Search among 10 crystals of space group P4/mmm for a formation energy of -2.04 eV/atom, within 0.10 eV/atom. Each candidate is calculated separately with MACE-MPA-0, using MACE. For each candidate, the mean atomic mass is already available:

```
candidate   mean atomic mass (u)
Ca2TaSbO6                     48
SrTi2GeO6                     35
CaSn2PbO6                     58
La2MgCdAg4                   106
In2TeSe                      109
MnCo6Pt                       75
ZnPt6Si                      158
HfRuPb2O6                     79
Sr2NbGaO6                     43
HfNiPb5                      182
```

Within crystals of space group P4/mmm, earlier results show that candidates with a higher mean atomic mass mostly have a higher formation energy. The next candidate is chosen accordingly. The first candidate is La2MgCdAg4. Its formation energy comes out at -0.29 eV/atom. To lower the result, SrTi2GeO6 is taken next, with a lower mean atomic mass of 35 u. It gives -2.69 eV/atom. From the last two results, a straight line places the target near a mean atomic mass of 54 u. Nearest among those left: CaSn2PbO6 (58 u). Result: -1.87 eV/atom. Linear estimate: mean atomic mass about 53 u. Nearest remaining candidate: Ca2TaSbO6, 48 u. Result: -2.44 eV/atom. After four runs, the search stops here. The rule and the results so far place the mean atomic mass of the wanted crystal between 48 u and 58 u. No untried candidate has a mean atomic mass in that range. The closest value came from CaSn2PbO6, with -1.87 eV/atom.